Finding the pressure at which Ga2TeSe (P-6m2) reaches a target minimum optical phonon frequency

At which pressure does the minimum optical phonon frequency of Ga2TeSe (P-6m2) reach 28.7 cm⁻¹, within 0.6 cm⁻¹? This section answers the question with PET-OMat-S+D3(BJ) calculations in UPET 0.3.1. Calculations are available only at 0, 1, 2, 3 and 4 GPa.

The search starts at 0 GPa, where the result is 18.8 cm⁻¹.
A value that is too low at the extreme setting of the range leaves only one direction open. The search continued with 1 GPa and obtained 22.9 cm⁻¹.
A straight line through the last two runs reaches the target at about 2.4 GPa. The nearest available setting is 2 GPa, which gives 26.1 cm⁻¹.
A linear estimate from the last two runs places the target near 2.8 GPa. The closest setting that can be used is 3 GPa, and it yields 28.8 cm⁻¹.
This satisfies the tolerance around the target 28.7 cm⁻¹, and the search concludes after four runs.

The table that follows gives each run from the preceding description in chronological order.

```
pressure (GPa)  min. optical phonon at Γ (cm⁻¹)
0                                          18.8
1                                          22.9
2                                          26.1
3                                          28.8
```